Searching crystals of the CsCl type for a target lattice parameter a

The question here is which of 15 crystals of the CsCl type has a lattice parameter a of 3.2309 Å, within 0.0400 Å. We calculate the lattice parameter a one candidate at a time, with r2SCAN+D3(BJ) in GPAW.

Each candidate's mean atomic mass is available from the outset and is listed below.

```
candidate  mean atomic mass (u)
MgCu                      43.93
HgCl                     118.02
HgI                      163.75
LiMg                      15.62
LiIn                      60.88
LiCl                      21.20
LiHg                     103.77
SrHg                     144.11
MgAg                      66.09
PbS                      119.63
SrTl                     146.00
SrMg                      55.96
ZnAg                      86.62
CsI                      129.91
GaAg                      88.80
```

The search draws on a trend seen in earlier results for crystals of the CsCl type: a higher mean atomic mass mostly comes with a larger lattice parameter a.

First up is LiHg. The calculation gives a lattice parameter a of 3.2759 Å. The result is above the target. Next is GaAg, whose mean atomic mass is lower at 88.80 u, and it comes out at 3.2332 Å. The result lies within the tolerance, which makes this crystal the answer.